Our task is to find the biaxial strain in the (0001) plane at which Si2Ge (P-3m1) has a mean nearest-neighbour distance of 2.3870 Å, within 0.0007 Å. We shall do this by running SevenNet-0 calculations in SevenNet 0.13.0. Only the following settings are available for the runs: -2, -1, 0, +1 and +2 %.

A first run at -2 % returns 2.3731 Å. So far the value is too low. Since stretching a crystal usually moves its atoms apart, the next setting to try is -1 %, which gives 2.3771 Å. We are getting closer, but not yet there. Going further, to 0 %, gives 2.3797 Å. If we draw a straight line through the last two results, it meets the target at roughly +2.8 %. We therefore run at +2 %, the closest available setting, and get 2.3875 Å. That is close enough to the target of 2.3870 Å, and we can stop.